This section describes a search for the biaxial strain in the (001) plane that brings the volume per atom of CaCuO2 (P4/mmm) to 11.67 Å³, with a tolerance of 0.05 Å³. All runs use LDA in VASP. No setting other than 0, +1.2, +2.4 and +3.6 % can be used in a run.

The initial setting is +2.4 %, for which the calculation gives 11.52 Å³.

So far the result is too low. It is known that stretching a crystal usually gives it more volume. The search is therefore moved to +3.6 %, and 11.75 Å³ is obtained. The search ends without a match. Between +2.4 % and +3.6 %, which are neighbours among the available settings, the target of 11.67 Å³ is crossed, yet both results fall outside the tolerance. +3.6 % comes closest, giving 11.75 Å³. Linear interpolation places the target at about +3.2 %.